### Finding the biaxial strain in the (010) plane at which TiSi3O8 (C2/m) reaches the wanted density

This report tracks a search for the biaxial strain in the (010) plane that brings the density of TiSi3O8 (C2/m) to 4.009 g/cm³ within 0.007 g/cm³, using PBE in Quantum ESPRESSO. Runs are possible only at 0, +0.75, +1.5 and +2.25 %.

At 0 %, the first run gives 4.145 g/cm³. The value so far is too high. Since stretching a crystal usually lowers its density, the next run used +1.5 %, which gave 4.057 g/cm³. A straight line through the last two results meets the target at about +2.32 %, so we run at the nearest available setting, +2.25 %, and get 4.013 g/cm³. The result meets the target of 4.009 g/cm³ within tolerance, and the search is complete.

All runs described above, in the order made:

```
strain (%)  density (g/cm³)
0                     4.145
1.5                   4.057
2.25                  4.013
```